Calculations with LDA in VASP are used to search 10 crystals of two elements for one with a mean nearest-neighbour distance of 2.751 Å, within 0.050 Å. Only one candidate is calculated at a time.

The search is guided by the mean atomic mass, which is known for each candidate and given in the table below.

| candidate | mean atomic mass (u) |
|---|---|
| MgTl3 (P6_3/mmc) | 159.4 |
| BN (P-6m2) | 12.4 |
| Hf3N2 (R-3m) | 112.7 |
| Si7Sn (P2_1/m) | 39.4 |
| NbV (CsCl type) | 71.9 |
| W3Mo2 (C2/m) | 148.7 |
| Co3Pd (Pmm2) | 70.8 |
| MgTl (CsCl type) | 114.3 |
| InRh (CsCl type) | 108.9 |
| GeO2 (I4_1/amd) | 34.9 |

Earlier results for crystals of two elements show that those with a higher mean atomic mass mostly have a larger mean nearest-neighbour distance. This is used to guide the choice of the next candidate.

The search is begun with Hf3N2, for which 2.234 Å is obtained. The value lies below the target. A candidate with a higher mean atomic mass is therefore needed, and MgTl3, with 159.4 u, is calculated, giving 3.274 Å. Drawing a straight line through the two most recent results places the target near a mean atomic mass of 135.9 u. The candidate closest to this is W3Mo2 (148.7 u), which yields 2.709 Å. The crystal sought has thus been found, after three runs.